## Finding the biaxial strain in the (001) plane that gives Ti7NiSi8 (Pm) the wanted density

What we want is the biaxial strain in the (001) plane at which Ti7NiSi8 (Pm) has a density of 4.46 g/cm³, give or take 0.01 g/cm³. To find it, we run PBEsol calculations in VASP. The runs available to us cover -2.4, -1.2, 0, +1.2 and +2.4 %, and nothing in between.

Starting with 0 %, the result is 4.52 g/cm³. So far the result is too high. We know that stretching a crystal usually lowers its density. That points us to +2.4 %, which comes out at 4.41 g/cm³. A straight line through the last two runs hits the target at about +1.3 %. The nearest available setting is +1.2 %, and there we get 4.46 g/cm³. That is within the tolerance, so we stop.